This study addressed the strain along [11-20] under uniaxial stress required for a density of 3.155 g/cm³ in SiC (R3m), within 0.007 g/cm³. The density was calculated with PBEsol using VASP. Only the settings -3, -1.5, 0, +1.5 and +3 % were available for the calculations.

The first run, at 0 %, gave 3.216 g/cm³.
The next step followed from the fact that stretching a crystal usually lowers its density. Given that the value so far was too high, +1.5 % was evaluated and produced 3.183 g/cm³.
A linear estimate from the last two runs placed the target near +2.8 %. The run at +3 %, the closest available setting, yielded 3.152 g/cm³.
This value fell within the tolerance, so the search was concluded after three runs.